This page records a search among 13 crystals of space group Cm for a minimum direct gap of 2.235 eV, within 0.200 eV. Each candidate is calculated in turn with r2SCAN in VASP. Prior to these calculations, the structures were relaxed with PBEsol. The candidates are listed with their known mean atomic mass.

```
candidate,mean atomic mass (u)
MgZnSi2O6,24.2
HfSnSe2S2,86.5
Si5Ge7,54.1
Bi3SbTe3Se3,136.8
Al2GaInO6,33.5
K2BrClO6,29.0
AlGaInSb3,96.1
Al3GaS6,34.3
In7As3P4,82.3
Y3Sc4N7,38.9
LuAl2InO6,44.0
Al5GaP6,32.5
HfSeS,96.5
```

Among crystals of space group Cm, a higher mean atomic mass has mostly been found together with a smaller minimum direct gap in earlier results. The choice of the next candidate was guided by this. A first calculation for MgZnSi2O6 yields 4.177 eV. With the result above the target, Si5Ge7 is calculated next, as its mean atomic mass of 54.1 u is higher. This yields 0.456 eV. The linear estimate from the last two results is a mean atomic mass of about 39.8 u. The remaining candidate nearest to that is Y3Sc4N7, at 38.9 u, and it gave 0.905 eV. With the result below the target, K2BrClO6 is calculated next, as its mean atomic mass of 29.0 u is lower. This yields 4.209 eV. Following a straight line through the last two results, a mean atomic mass of about 34.9 u should fit. Al3GaS6, with 34.3 u, is the nearest remaining and gives 2.274 eV. This crystal matches the target of 2.235 eV within the tolerance and is taken as the result of the search.